At which pressure does the mean nearest-neighbour distance of TaNbO5 (Immm) reach 1.933 Å, within 0.001 Å? Calculations with PBE in the unnamed plane-wave code are used to answer this. Calculations are available at 0, 1.5, 3 and 4.5 GPa and at no other settings.

At 0 GPa, the starting point, the result is 1.942 Å. The value so far is too high. Since pressure usually brings the atoms closer together, the next setting is 1.5 GPa, which gives 1.937 Å.

The linear estimate from the last two runs is about 2.7 GPa, and the nearest available setting, 3 GPa, yields 1.933 Å. This lies within the tolerance of the target, and the search ends after three runs.

Each of the runs discussed so far appears in the table that follows, arranged in order of execution.

```
pressure (GPa)  mean nearest-neighbour distance (Å)
0                                             1.942
1.5                                           1.937
3                                             1.933
```